For HfTi3O8 (C222), the band gap should reach 1.873 eV, give or take 0.020 eV. The setting varied is the biaxial strain in the (010) plane, and each run uses PBEsol in VASP. Runs are available only at the following settings: 0, +1.5, +3 and +4.5 %.

The first calculation is done at +1.5 % and comes out at 2.091 eV. That is too high. One run does not show which way to go, so a second run follows at +3 %. It gives 1.973 eV. The last two runs, joined by a straight line, give an estimate of about +4.3 %. The next run therefore goes to +4.5 %, the nearest available setting, giving 1.879 eV. The result lies within the tolerance, and the search is finished.